At which pressure does the volume per atom of Si7Ge3 (R3m) come to 21.1 Å³? We accept results within 0.1 Å³. The calculations use PBE in GPAW 26.7.0. The runs are limited to 0, 1.5, 3 and 6 GPa.

At 0 GPa, the first run gives 21.4 Å³. The result was too high, so the setting had to change. From physics, pressure lowers the volume per atom. This points to 3 GPa, which gave 20.7 Å³. A linear estimate from the last two runs gives about 1.3 GPa. The closest setting we have is 1.5 GPa. The run there gives 21.1 Å³. This result is within the tolerance. The search took three runs in total.